**Finding the right pressure for a chosen lattice parameter c in SnO2 (rutile)**

At which pressure does the lattice parameter c of SnO2 (rutile) reach 3.2015 Å, give or take 0.0020 Å? Calculations with PBEsol in VASP can answer that. Results can be obtained for 0, 5, 10 and 15 GPa and nothing in between.

The search opens at 15 GPa, with a result of 3.1777 Å.

Physics gives a clear hint here, since pressure usually shortens the lattice parameters. As the value so far is too low, the next step is 5 GPa, which yields 3.2026 Å. So 5 GPa is the answer, giving 3.2026 Å against a target of 3.2015 Å. It took two runs in all.